Reaching a target formation energy in Mg2GeO4 (spinel) by varying the share of Mg replaced by Zn

To find the share of Mg replaced by Zn at which Mg2GeO4 (spinel) has a formation energy of -1.6168 eV/atom, within 0.0400 eV/atom, a series of PBEsol calculations was run in VASP 6.6.1. Only the settings 0, 25, 50, 75 and 100 % were available for the runs.

A first calculation at 50 % returns -2.0267 eV/atom. The first value lies below the target, but with only one point the direction is unclear. A second run at 25 % gives -2.2408 eV/atom. A linear estimate from the last two results places the target near 98 %, so the next run is at 100 %, the closest available setting. It yields -1.5913 eV/atom. Since this falls within the tolerance, the search is finished.